Finding the strain along [100] under uniaxial stress that gives ThGeSe (I4/mmm) the wanted mean nearest-neighbour distance

Question: which strain along [100] under uniaxial stress brings the mean nearest-neighbour distance of ThGeSe (I4/mmm) to 2.9712 Å, within 0.0020 Å? We use PET-OMat-S calculations in UPET 0.3.1 to find out. Only the settings -2.4, -1.2, 0, +1.2 and +2.4 % can be used for the runs.

Run 1 is at +1.2 %. We get 3.0018 Å.
The value so far is too high. Since stretching a crystal usually moves its atoms apart, we move to -1.2 %. It gives 2.9804 Å.
We draw a straight line through the last two results. It meets the target at about -2.2 %. We run at -2.4 %, the closest setting we have, and get 2.9704 Å.
This is within the tolerance, so the search ends.